Adjusting the biaxial strain in the (100) plane to reach a target mean nearest-neighbour distance in Mg3HgO4 (Cmmm)

The task is to find the biaxial strain in the (100) plane at which Mg3HgO4 (Cmmm) has a mean nearest-neighbour distance of 2.164 Å, within 0.002 Å. For this, calculations are made with PBE in VASP 6.6.1. The choice of settings is limited, since a run can be set up only at -2.25, -1.5, -0.75 and 0 %.

The search is started at -0.75 %, where 2.151 Å is obtained.
The result obtained so far is too low. This can be corrected by using the fact that stretching a crystal usually moves its atoms apart. On that basis 0 % is chosen, giving 2.163 Å.
The result is close enough to the target, 2.164 Å, and no further runs are needed. In total, two runs were made.